## Finding the share of Ti replaced by Hf that gives Ti3VO8 (C222) the wanted lattice parameter c

For Ti3VO8 (C222), the lattice parameter c should come to 5.5334 Å, within 0.0100 Å, and the task is to find the share of Ti replaced by Hf that does this. Calculations are made with PBEsol in VASP 6.6.1. Runs are possible only at the following settings: 0, 33.3, 66.7 and 100 %.

Starting at 0 %, the calculation gives 5.3214 Å. The value from the first run, taken at an end of the range, was too low. The settings left to try all lie on the same side of it. Of these, 33.3 % is next, with a result of 5.3877 Å.

The direction was right, the step too short. At 66.7 % the value is 5.4639 Å. Linearly, the last two runs point to about 97 %. The run at 100 %, as close as the settings allow, gives 5.5355 Å. This lies within the tolerance of the target, so the search ends here.